**The minimum direct gap of crystals of three elements and a search for a target value**

The question is which of 12 crystals of three elements has a minimum direct gap of 4.6 eV, within 0.2 eV. The minimum direct gap is calculated for one candidate at a time, with B3LYP in VASP 6.6.1. The crystal structures had been relaxed beforehand with a different method, r2SCAN.

The following table gives one known value per candidate, the mean atomic mass.

```
candidate                  mean atomic mass (u)
Li3VO4 (Pnma)                                17
HgCdTe2 (P3m1)                              142
Si3GeO8 (Pmmm)                               24
RbO3F (R3m)                                  30
YNbO4 (P-4m2)                                41
RbClO3 (R3m)                                 34
SrSnO3 (cubic perovskite)                    51
Zr3Ge3N8 (C2)                                43
SrMgTe2 (R-3m)                               92
Nb2MoO8 (Cmm2)                               37
Y3InN4 (R-3m)                                55
ScInN2 (Cm)                                  47
```

Earlier results for crystals of three elements show a pattern. Those with a higher mean atomic mass mostly have a smaller minimum direct gap. This guides our choice among them. Zr3Ge3N8 is the first candidate. It gives a minimum direct gap of 3.1 eV. This result is too low. A crystal with a lower mean atomic mass is tried next. That is Li3VO4, with a mean atomic mass of 17 u. It gives 5.8 eV. By a straight line through the last two results, the target lies near a mean atomic mass of 29 u. We take RbO3F, whose mean atomic mass of 30 u is closest among those left. It gives 4.5 eV. This value is close enough to 4.6 eV. The search is complete after three runs.